This section seeks, among 12 crystals of space group C222, a crystal whose bulk modulus equals 70.50 GPa to within 5.00 GPa, with each candidate calculated in turn using MACE-MPA-0 as implemented in MACE 0.3.16.

The table below gives the volume per atom of the candidates, taken from earlier calculations.

```
candidate      volume per atom (Å³)
ZrGe2SnO8                    12.815
HfTaGe2O8                    12.665
Al8NiAgIr2                   15.740
Nb2Al5Ga                     15.467
Ti2NbO6                      21.705
AgPdSn8                      25.513
Zr2Ni2PtRuSi4                14.794
Zr2WMoSi8                    14.990
GaIn2Sb3                     33.880
Al8Cu2PtRh                   15.416
V2Zn5Al                      14.501
Zn5Te2SeS2                   24.532
```

Earlier results for crystals of space group C222 show that those with a larger volume per atom mostly have a lower bulk modulus, and this trend guides the choice of candidates.

1. The first candidate is Zr2Ni2PtRuSi4, and its bulk modulus is calculated to be 184.00 GPa.
2. With the value too high, the next choice is AgPdSn8, which has a larger volume per atom of 25.513 Å³ and gives 49.13 GPa.
3. A straight line through the last two results puts the target at a volume per atom of about 23.815 Å³. Among the remaining candidates, Zn5Te2SeS2 comes nearest, with 24.532 Å³, and it gives 51.96 GPa.
4. The result lies below the target, so the next candidate should have a smaller volume per atom. This is Ti2NbO6, whose volume per atom is 21.705 Å³, and it yields 67.30 GPa.

The search therefore ends with this crystal, which matches the target of 70.50 GPa after four runs.